Zr3TiO8 (Amm2): which pressure gave the density we were after

We wanted to find the pressure at which Zr3TiO8 (Amm2) had a density of 5.778 g/cm³, give or take 0.020 g/cm³. For that we ran r2SCAN in VASP. Only the settings 0, 4, 8 and 12 GPa are admissible for the calculations.

Our first try was at 0 GPa, which came out at 5.662 g/cm³. Since pressure raises the density, and our value was too low, we went to 4 GPa next. It came out at 5.786 g/cm³. That fell inside the tolerance, and we were done after two runs.